A crystal is sought among 9 crystals that contain iron whose density of states near the Fermi level lies within 0.02 states/eV per atom of 0.61 states/eV per atom. The candidates are calculated in turn with MS2, run in GPAW 26.7.0. The crystal structures were relaxed beforehand with PBE.

Known mean atomic masses of the candidates:

```
candidate         mean atomic mass (u)
Fe3Si (Fm-3m)                    48.91
FeTe (NiAs type)                 91.72
FeS (NiAs type)                  43.95
FePd (CsCl type)                 81.13
AlFe2B2 (Cmmm)                   32.06
FeSe (NiAs type)                 67.41
AlFe3 (Fm-3m)                    48.63
ScFeGe (P-62m)                   57.81
MnFe (CsCl type)                 55.39
```

The choice is guided by a trend seen in earlier results for crystals that contain iron: where the mean atomic mass is higher, the density of states near the Fermi level is mostly higher.

The first candidate is Fe3Si. Its density of states near the Fermi level comes out as 0.79 states/eV per atom. A candidate with a lower mean atomic mass should bring the value down. The next one is AlFe2B2, whose mean atomic mass is 32.06 u, and it gives 0.20 states/eV per atom. Joining the last two results by a straight line gives a mean atomic mass of about 43.77 u for the target. Among those left, FeS is closest, at 43.95 u, and it gives 0.60 states/eV per atom. This matches the target of 0.61 states/eV per atom within the tolerance. The crystal sought has been found.